**Search over biaxial strain in the (11-20) plane for a prescribed in-plane stress of HfVPtSe6 (P3m1)**

Target: in-plane stress of HfVPtSe6 (P3m1) equal to −1.92 GPa, tolerance 0.20 GPa. Variable: biaxial strain in the (11-20) plane. Method: PBE+D3(BJ). Program: GPAW. Runs are available only at the following settings: -2, -1, +1 and +2 %.

The initial calculation at −1 % yields −0.90 GPa.

As more stretching needs more tensile stress, a value that is too high indicates on which side to continue. The next run uses −2 % and yields −1.97 GPa.

The search is terminated: the tolerance is satisfied after two runs.